### Finding the share of Zn replaced by Mg that gives ZnSe (wurtzite) a chosen volume per atom

At what share of Zn replaced by Mg does the volume per atom of ZnSe (wurtzite) come to 24.6 Å³, within 0.2 Å³? To answer this, we carried out PET-OMAD-S calculations with UPET. Only the settings 0, 25, 50, 75 and 100 % are accessible in these calculations.

The search begins at 100 %, with a result of 26.1 Å³.

Because the first run was made at an extreme setting and its value came out too high, the search can move in one direction only. With 50 %, the result is 24.2 Å³.

The target therefore lies between the results at 50 % and 100 %, so the next run is at 75 %, between the two. It gives 25.2 Å³.

The target of 24.6 Å³ lies between the results for the neighbouring settings 50 % and 75 %, but neither result is within the tolerance. The closest is 50 %, with 24.2 Å³. A straight line between the two results reaches the target at about 60 %.